Using VASP with PBE+D3(BJ), we calculate the band gap of 14 crystals that contain fluorine one at a time until one comes within 0.300 eV of 7.178 eV. The structures used here come from a prior relaxation with PBE. The candidates and their known mean atomic mass are as follows.

| candidate | structure | mean atomic mass (u) |
|---|---|---|
| Ba4HCl4F3 | I-42m | 62.4 |
| InF3 | R-3c | 43.0 |
| LiAgF2 | Pmn2_1 | 38.2 |
| Cs2GaTlCl3F3 | R3m | 70.3 |
| Cs2Tl2Cl3F3 | R3m | 83.8 |
| BaCaF4 | R-3m | 42.2 |
| Ba2Cd2BiAsF2 | P4mm | 102.7 |
| AgSiF6 | P-1 | 31.2 |
| AlF3 | R-3c | 21.0 |
| SrCa2F6 | Immm | 31.3 |
| CaF2 | rutile | 26.0 |
| Ba4H3Cl4F | I-42m | 59.4 |
| CaF2 | fluorite | 26.0 |
| CsTlBrF2 | Imm2 | 91.0 |

Earlier work on crystals that contain fluorine suggests a helpful rule for them: where the mean atomic mass is higher, the band gap is mostly smaller. This guides the choice.

The search opens with Ba4HCl4F3, and its band gap is 4.340 eV. With the result below the target, we try SrCa2F6, whose mean atomic mass of 31.3 u is lower. Its result is 6.952 eV. It therefore matches the target of 7.178 eV, and the search is complete.